**Screening crystals that contain platinum for a specified elastic constant C44**

The question was which of 12 crystals that contain platinum has an elastic constant C44 of 130.5 GPa, within 4.0 GPa. The elastic constant C44 was calculated with PET-OMat-S in UPET, for one candidate at a time.

Listed below is the volume per atom of each candidate, taken from earlier calculations.

| candidate | volume per atom (Å³) |
|---|---|
| FePdPt (P3m1) | 14.5 |
| Fe5Co6CuPt2 (P4mm) | 12.1 |
| Co5Ni2Pt3 (P4/mmm) | 12.4 |
| Ni6Pt (R-3m) | 11.7 |
| Co2Ni5Pt (P4/mmm) | 11.5 |
| YbPt5 (P6/mmm) | 18.2 |
| HgPt (P4/mmm) | 18.2 |
| Co7Pt (Fm-3m) | 11.6 |
| Al3CuAg3Pt (P4mm) | 15.8 |
| AlCo2Pt (I4/mmm) | 12.8 |
| YAlPt (P-62m) | 19.9 |
| NiPtGe (P6_3/mmc) | 14.1 |

Earlier results for crystals that contain platinum show that those with a larger volume per atom mostly have a lower elastic constant C44, and this was used to guide the choice of candidates.

The search was started with AlCo2Pt, which gave 88.8 GPa.

Too low a result was obtained, and the next candidate, Co2Ni5Pt, was picked for its smaller volume per atom of 11.5 Å³. Its result is 131.3 GPa.

This agrees with the target of 130.5 GPa within the tolerance, and the search was concluded with this crystal. In total, two runs were made.